We sought, among 12 crystals of four elements, one with a volume per atom of 12.70 Å³, within 0.40 Å³. The volume per atom was calculated for one candidate at a time, using PBEsol in VASP 6.6.1.

Each candidate's mean atomic mass, known in advance, appears in the table below.

```json
[
  {"candidate": "Ta2NbVO10", "structure": "Cm", "mean atomic mass (u)": 48},
  {"candidate": "Hg2SnTeS2", "structure": "Imm2", "mean atomic mass (u)": 119},
  {"candidate": "CoCu2SnSe4", "structure": "Fmm2", "mean atomic mass (u)": 78},
  {"candidate": "Sc2NiBiO6", "structure": "R3", "mean atomic mass (u)": 45},
  {"candidate": "ZnAl2SiAs4", "structure": "I-42m", "mean atomic mass (u)": 56},
  {"candidate": "K2NbVO6", "structure": "Fm-3m", "mean atomic mass (u)": 32},
  {"candidate": "PdPtSiGe", "structure": "Cm", "mean atomic mass (u)": 101},
  {"candidate": "TaSi5SnC5", "structure": "Cm", "mean atomic mass (u)": 42},
  {"candidate": "HfV2MoO8", "structure": "P2", "mean atomic mass (u)": 42},
  {"candidate": "RbCuH2O2", "structure": "C2", "mean atomic mass (u)": 31},
  {"candidate": "TaAlMoC", "structure": "P-6m2", "mean atomic mass (u)": 79},
  {"candidate": "La2MnCoO6", "structure": "R-3", "mean atomic mass (u)": 49}
]
```

Guided by earlier results for crystals of four elements, candidates were chosen on the basis that a higher mean atomic mass mostly goes with a larger volume per atom among them.

1. The first candidate, TaAlMoC, gives a volume per atom of 13.64 Å³.
2. With the value above the target, we turned to CoCu2SnSe4, whose mean atomic mass is lower at 78 u, giving 21.81 Å³.
3. Contrary to expectation, CoCu2SnSe4 brought the result further away. Other factors besides the mean atomic mass play a role, and the search goes on. Being too high, the value calls for a lower mean atomic mass. For K2NbVO6, with 32 u, the result is 11.71 Å³.
4. Next, TaSi5SnC5 was chosen for its higher mean atomic mass of 42 u, since the previous value was too low. It yields 12.68 Å³.

No other candidates were needed, because this crystal meets the target of 12.70 Å³ within the tolerance.